Looking among crystals of space group Imm2 for a given minimum optical phonon frequency

We want to find, among 10 crystals of space group Imm2, a crystal whose minimum optical phonon frequency is 27 cm⁻¹, allowing 4 cm⁻¹. The minimum optical phonon frequency is calculated for one candidate after another with PET-OMat-S in UPET.

The following table lists the bulk modulus for each candidate, taken from earlier calculations.

```
candidate   bulk modulus (GPa)
Ga7As2P3N2                  84
Mg4CdSe4S                   47
Ga5As4N                     68
LiYAlSi2                    66
HfMoP2                     170
Mg2HgTe3                    35
TiTa2IrO8                  223
VWN2                       364
Ta5NbC3N3                  286
AlGaInP3                    72
```

In earlier results for crystals of space group Imm2, the bulk modulus and the minimum optical phonon frequency mostly rise together: a higher bulk modulus tends to come with a higher minimum optical phonon frequency. This informs which candidate we take.

1. We start with LiYAlSi2, which gives 101 cm⁻¹.
2. We are above the target, so we move to a lower bulk modulus and take Mg2HgTe3 (35 GPa). The result is 29 cm⁻¹.

That settles it: Mg2HgTe3, at 29 cm⁻¹, meets the target after two runs.